## Finding the isotropic strain that gives SnO2 (rutile) a target energy above the undeformed crystal

The goal is the isotropic strain that brings the energy above the undeformed crystal of SnO2 (rutile) to 69 meV/atom, within 3 meV/atom. We calculate with PBEsol in the unnamed code. The data set contains runs at -3, -2.4, -1.8, -1.2 and −0.6 % only.

At −2.4 %, the first calculation yields 42 meV/atom. So far the result is too low. Because the energy rises as the crystal is deformed further, the next run uses −3 % and obtains 68 meV/atom. This lies within the tolerance, so the search stops.